The question addressed here is which pressure gives ZnO (wurtzite) a band gap of 0.82 eV, with a tolerance of 0.01 eV. The answer is obtained from PBEsol calculations in the unnamed code. The set of admissible settings is restricted to -2, -1, 0, 0.9, 2.1, 4.5, 9, 15, 22.5 and 30 GPa.

Starting at 0 GPa, the value obtained is 0.70 eV.

As the value is too low and its dependence on the setting is not yet known, the next run is made at 0.9 GPa, with the result 0.71 eV.

The straight line through the two latest results crosses the target at about 10.80 GPa. Accordingly, the next run is made at 9 GPa, the closest available setting. It gives 0.78 eV.

On a linear estimate from the last two runs, the target lies near 13.63 GPa. The closest setting available is 15 GPa, and the result there is 0.82 eV.

As this lies within the tolerance, the search terminates here.

For reference, all runs described above are summarised below in chronological order.

| pressure (GPa) | band gap (eV) |
|---|---|
| 0 | 0.70 |
| 0.9 | 0.71 |
| 9 | 0.78 |
| 15 | 0.82 |